The question was at which biaxial strain in the (001) plane the volume per atom of LaAs (rock salt) reaches 31.875 Å³, within 0.100 Å³. I answered it with SevenNet-l3i5 calculations in SevenNet 0.13.0. Only 0, +1.5, +3 and +4.5 % are available as settings for these runs.

Starting at 0 %, the calculation gave 29.620 Å³. With the current value too low, and given that stretching a crystal usually gives it more volume, the sensible next step was +3 %. It produced 31.068 Å³.

A straight line through the last two runs reaches the target at about +4.7 %. The nearest setting available is +4.5 %, which gave 31.823 Å³. With that, the target of 31.875 Å³ is met within the tolerance, and the search is done.